# What biaxial strain in its plane gives ScSbSe3 (single layer) the maximum zone-centre phonon frequency without LO shift we are after

Our target is a maximum zone-centre phonon frequency without LO shift of 265 cm⁻¹ for ScSbSe3 (single layer), within 1 cm⁻¹, and the setting to vary is the biaxial strain in its plane. Each run is a PBEsol calculation in GPAW. The choice is limited, as the calculations can be carried out only at -0.8, 0, +0.8 and +1.6 %.

The opening run is made at +0.8 % and returns 270 cm⁻¹.

So far the value is too high, and with a single run there is no telling which direction helps. At +1.6 %, the second run gives 265 cm⁻¹. That is within the tolerance, so the search stops here.